Goal: pick, from 8 single layers that contain selenium, a crystal with an electron affinity of 4.191 eV within 0.040 eV. The electron affinity comes from LDA runs in VASP, one candidate at a time. A prior rVV10 relaxation fixes the structures used here.

Earlier calculations supply the band gap for every candidate. The table collects these values.

<table>
<tr><th>candidate</th><th>band gap (eV)</th></tr>
<tr><td>GeSnSb4Se8</td><td>0.35</td></tr>
<tr><td>PbAs2Te2Se2</td><td>0.55</td></tr>
<tr><td>Ge2SeS</td><td>1.43</td></tr>
<tr><td>Sb2Se3</td><td>0.68</td></tr>
<tr><td>WSe2</td><td>1.50</td></tr>
<tr><td>MoSe2</td><td>1.39</td></tr>
<tr><td>HfIn2Se3</td><td>0.44</td></tr>
<tr><td>Bi4Se3S3</td><td>0.97</td></tr>
</table>

The choice draws on earlier results for single layers that contain selenium: where the band gap is larger, the electron affinity is mostly smaller.

The first candidate is GeSnSb4Se8, with an electron affinity of 5.228 eV. To bring the value down, we pick a crystal with a larger band gap, MoSe2 at 1.39 eV. It gives 4.207 eV. This crystal meets the target of 4.191 eV, so the search ends after two runs.